Search over biaxial strain in the (0001) plane for In2AsP (R3m), target volume per atom 29.24 Å³ within 0.10 Å³, using PET-OMat-S in UPET. Only -3, -1.5, 0, +1.5 and +3 % are available as settings.

Beginning at 0 %: 28.02 Å³. Value too low. Because stretching a crystal usually gives it more volume, the search moves to +3 %. Result: 29.31 Å³. The target of 29.24 Å³ is met within tolerance, so the search stops here.